This memo describes a search among 11 crystals that contain tin for one with an estimated Vickers hardness of 5.49 GPa, within 0.60 GPa. Candidates are calculated one by one with MACE-MPA-0+D3(BJ) in MACE. The table below lists the bulk modulus of each candidate, as known from earlier calculations.

| candidate | structure | bulk modulus (GPa) |
|---|---|---|
| Ge3Sn3N8 | Imm2 | 202.17 |
| Si7SnC8 | P3m1 | 213.70 |
| SiGe2Sn3N8 | Pm | 155.59 |
| SiGe3Sn2N8 | C2 | 176.84 |
| SiGeSnN4 | P2_1/m | 168.76 |
| Si7SnC8 | Cm | 210.67 |
| Si3Ge2SnN8 | Pm | 159.21 |
| Si3SnC4 | P-43m | 184.30 |
| Ge2SnN4 | P2_1/m | 169.81 |
| SiSn3C4 | P-43m | 172.06 |
| Sn3N4 | P6_3/m | 139.47 |

The selection relies on a trend seen in earlier results for crystals that contain tin: those with a higher bulk modulus mostly have a higher estimated Vickers hardness.

The search begins with Si7SnC8 (Cm). Its estimated Vickers hardness is calculated as 21.57 GPa. With the result too high, a candidate with a lower bulk modulus is selected, namely Sn3N4 at 139.47 GPa. It yields 5.46 GPa. This crystal matches the target of 5.49 GPa within the tolerance. The search ends after two runs.